This page records a search for the pressure at which the lattice parameter c of La2Ti3Ag2O10 (I4/mmm) comes to 27.5099 Å, with a tolerance of 0.0400 Å. All runs use LDA in CP2K. We can run calculations at 0, 2.5, 5, 7.5 and 10 GPa and at no other settings.

A first calculation at 0 GPa yields 28.0033 Å.

The value so far is too high. Since pressure usually shortens the lattice parameters, the next run moves to 2.5 GPa, which gives 27.7242 Å.

From a straight line through the last two runs, the target should lie near 4.4 GPa. A run at 5 GPa, the nearest setting on offer, gives 27.5027 Å.

This meets the target of 27.5099 Å within the tolerance, so no further runs are needed.